Which of 12 crystals that contain bismuth has a minimum direct gap of 0.9 eV, to within 0.1 eV? The minimum direct gap is calculated for one candidate after another with PBE in FLEUR. As input, the calculations used structures previously relaxed with LDA.

The table gives the known mean atomic mass of every candidate.

\begin{tabular}{lr}
\hline
candidate & mean atomic mass (u) \\
\hline
NaBiF4 (R-3m) & 51.33 \\
Rb2LiBiCl6 (P4/mmm) & 59.96 \\
LiBiF4 (R-3m) & 48.65 \\
ScNbCo2Bi2 (R3m) & 112.28 \\
Cs2RbBiF6 (Fm-3m) & 67.43 \\
Li2BiCl5 (I4/m) & 50.01 \\
LaAl2BiO6 (P4/mmm) & 49.78 \\
Bi2Se3 (Pnma) & 130.97 \\
GaBiO3 (R3c) & 65.34 \\
CsBiF6 (R-3) & 56.98 \\
YBiTeO2 (I4mm) & 91.50 \\
K3Bi (P6\_3/mmc) & 81.57 \\
\hline
\end{tabular}

For crystals that contain bismuth, earlier results indicate that minimum direct gap mostly falls where mean atomic mass is higher. The search uses this to pick candidates. For the first candidate, Cs2RbBiF6, the minimum direct gap comes out at 5.0 eV. Since the result is too high, Bi2Se3 is chosen next for its higher mean atomic mass of 130.97 u, and it gives 1.0 eV. Here the result is within the tolerance around the target 0.9 eV, so this is the crystal sought.